### Finding the share of Se replaced by S that gives ZnSe (zinc blende) a chosen mean nearest-neighbour distance

The question is at which share of Se replaced by S the mean nearest-neighbour distance of ZnSe (zinc blende) reaches 2.379 Å, within 0.006 Å. We answer it with PET-OMAD-S calculations in UPET 0.3.1. In this protocol, the allowed settings are fixed to 0, 25, 50, 75 and 100 %. Intermediate settings cannot be run.

The starting point is 0 %, with a result of 2.440 Å.

Because the opening run was made at an extreme setting and already gave a value that is too high, the search can only move in one direction. We continue with 50 %, which yields 2.359 Å.

At 0 % and 50 % we are on opposite sides of the target, so 25 %, which lies between them, comes next. It yields 2.377 Å.

This lies within the tolerance around the target of 2.379 Å, so the search ends after three runs.

Between the runs, an interpolation puts the exact target of 2.379 Å near 24.2 %.